The aim is to identify, from 13 crystals that contain phosphorus, a crystal whose band gap equals 0.711 eV with a tolerance of 0.050 eV. Candidates are calculated one after another with LDA in FLEUR MaX-R8.1. The crystal structures had previously been relaxed with r2SCAN. The candidates and their known values of the mean atomic mass are given in the following table.

```
candidate,mean atomic mass (u)
TaNb2P3 (Immm),76.6
Mg3P2 (P-3m1),27.0
Al3In2As3P2 (R3m),59.7
Al3Ga2As3P2 (R3m),50.7
Hg3P2 (Pn-3m),132.7
AlB3P4 (P-43m),22.9
Ca2SnPBr3 (P4/mmm),67.1
SrPH (R3m),39.9
GaNi5P (P4/mmm),56.3
CuPN2 (I-42d),30.6
Li2LaYCu4P4 (P-3m1),51.6
InP (wurtzite),72.9
Al2SbP (P3m1),51.7
```

Earlier results for crystals that contain phosphorus indicate that those with a higher mean atomic mass mostly have a smaller band gap, and this trend guides the choice of candidates.

For the first candidate, Hg3P2, the calculated band gap is 0.000 eV.

Since the result lies below the target, the next candidate should have a lower mean atomic mass. The choice is InP (72.9 u), giving 0.414 eV.

Joining the two most recent results with a straight line indicates a mean atomic mass of roughly 30.0 u. CuPN2, at 30.6 u, is the closest remaining choice and returns 1.830 eV.

A straight line through the last two results places the target at a mean atomic mass of about 64.0 u. Of the remaining candidates, Ca2SnPBr3 (67.1 u) comes closest and gives 0.000 eV.

A linear estimate from the last two results suggests that the target corresponds to a mean atomic mass near 52.9 u. The nearest remaining candidate is Al2SbP, with 51.7 u, which yields 0.221 eV.

The result is below the target, so SrPH, with a lower mean atomic mass of 39.9 u, is calculated next and gives 0.685 eV.

This crystal thus satisfies the target, and the search ends after six runs in total.